Tuning the density of YB2 (P6/mmm) through the share of Y replaced by Lu

We searched for the share of Y replaced by Lu that gave YB2 (P6/mmm) a density of 6.56 g/cm³, within 0.20 g/cm³. The calculations used PBEsol in VASP. Runs were possible only at 0, 33.3, 66.7 and 100 %.

At 100 %, the first run gave 9.97 g/cm³.

The first run sat at the edge of the available settings, and its value came out too high. That left one side to search. 66.7 % came next and gave 8.28 g/cm³.

A straight line through the last two runs reached the target at about 33 %. The nearest available setting was 33.3 %. It gave 6.68 g/cm³.

This lay within the tolerance of the target, so we stopped.